At which share of Zr replaced by Hf does the formation energy of ZrO2 (P2_1/c) reach -3.376 eV/atom, to within 0.010 eV/atom? Calculations with SevenNet-0 in SevenNet are used to find out. The choice of settings is limited to 0, 25, 50, 75 and 100 %, and no further values can be calculated.

At 50 %, the starting point, the result is -3.485 eV/atom. Too low, then. Since one run alone does not indicate the direction, we make a second at 100 % and obtain -3.594 eV/atom.

The last step led away from the target, so we change direction and run at 25 %. The result is -3.431 eV/atom. The last step went the right way but not far enough, so the next run is at 0 %, further on. It gives -3.376 eV/atom. The value lies inside the tolerance, so the search finishes with four runs.